Which of the crystals that contain magnesium has the wanted transverse speed of sound

The question is which of 15 crystals that contain magnesium has a transverse speed of sound of 1.9 km/s, within 0.1 km/s. The transverse speed of sound is calculated for one candidate at a time, with PBEsol in VASP 6.6.1.

The mean atomic mass of all candidates is already available. It is listed below.

```
candidate     structure  mean atomic mass (u)
MgZrTiO5         Cmc2_1                  30.4
Mg6SeS5           P-62m                  32.1
Mg2SiSnO6            R3                  29.1
Mg2GaAgSe4        I-42m                  67.8
Mg3ZnO4            R-3m                  25.3
Mg2AlCuS4         I-42m                  33.4
MgCO3              R-3c                  16.9
MgScB4             Pmmm                  18.8
Na4MgZn3As4       I-42m                  51.0
MgSnN2             P3m1                  42.8
Mg4Ag3PdSb4       P-43m                  84.5
MgSnO3              R-3                  38.2
CaMgSe2          P4/mmm                  55.6
Mg3CdTeSeS2        Pmm2                  57.0
Mg3Al        Cu3Au type                  25.0
```

Within crystals that contain magnesium, crystals with a higher mean atomic mass mostly show a lower transverse speed of sound. This comes from earlier results. It guides which candidate we try.

Na4MgZn3As4 is the first candidate. It gives a transverse speed of sound of 2.4 km/s.

The value lies above the target. So the next candidate should have a higher mean atomic mass. We take Mg3CdTeSeS2, whose mean atomic mass is 57.0 u. The result is 2.1 km/s.

The result is too high. The search moves to a higher mean atomic mass. The next candidate is Mg2GaAgSe4, at 67.8 u. It yields 1.9 km/s.

This crystal meets the target within the tolerance. No further candidates are needed.